## Data on Sn3SeO6 (P-1): biaxial strain in the (001) plane and the resulting effective electron mass

The question is which biaxial strain in the (001) plane gives Sn3SeO6 (P-1) an effective electron mass of 0.608 mₑ, within 0.004 mₑ. It is answered by calculations with LDA, carried out in CP2K 2026.2. The geometries were taken from an earlier relaxation with rev-vdW-DF2. Calculations are available only at the following settings: -1.6, -0.8, 0, +0.8 and +1.6 %.

A first calculation at 0 % gives 0.649 mₑ. The value is too high. As a single run gives no direction, a second is made at +0.8 %, giving 0.630 mₑ.

A linear estimate based on the last two runs gives about +1.73 %. Taking the nearest available setting, +1.6 %, the result is 0.606 mₑ. As this falls within the tolerance, the search is complete.